The question is at which pressure the mean nearest-neighbour distance of Sc2TiPbO6 (R32) reaches 1.9644 Å, within 0.0008 Å. Calculations with r2SCAN in GPAW answer it. Each run must use one of the settings 0, 3, 6 and 9 GPa.

At 0 GPa the result is 1.9698 Å.

It is known that pressure usually brings the atoms closer together. The value reached so far is too high. The next run therefore uses 3 GPa. Its result is 1.9643 Å. The tolerance is met. The search is complete after two runs.